This section searches 10 crystals of two elements for a maximum zone-centre phonon frequency without LO shift of 124.6 cm⁻¹, with a tolerance of 20.0 cm⁻¹. The calculations use r2SCAN+D4 in the unnamed plane-wave code and proceed candidate by candidate.

Earlier calculations give the mean nearest-neighbour distance of every candidate. These values are collected in the following table.

| candidate | structure | mean nearest-neighbour distance (Å) |
|---|---|---|
| SiS2 | C222_1 | 2.13 |
| GaN | wurtzite | 1.94 |
| Li3N | P6/mmm | 2.00 |
| Bi5Sb3 | R3m | 3.00 |
| AgCl | rock salt | 2.76 |
| GaP | R-3m | 2.28 |
| AlN | P6_3/mmc | 1.90 |
| CdS | zinc blende | 2.54 |
| InAg3 | Cu3Au type | 2.95 |
| InP | wurtzite | 2.55 |

Among crystals of two elements, a larger mean nearest-neighbour distance has in earlier results mostly gone together with a lower maximum zone-centre phonon frequency without LO shift. The search draws on this tendency.

A first calculation for SiS2 gives a maximum zone-centre phonon frequency without LO shift of 569.2 cm⁻¹. Since the value is too high, the next candidate should have a larger mean nearest-neighbour distance. For InAg3 (2.95 Å), the result is 153.3 cm⁻¹. The next candidate, Bi5Sb3, has a larger mean nearest-neighbour distance of 3.00 Å, since the last result was too high. It gives 135.4 cm⁻¹. Bi5Sb3 meets the target of 124.6 cm⁻¹ with 135.4 cm⁻¹, after three runs.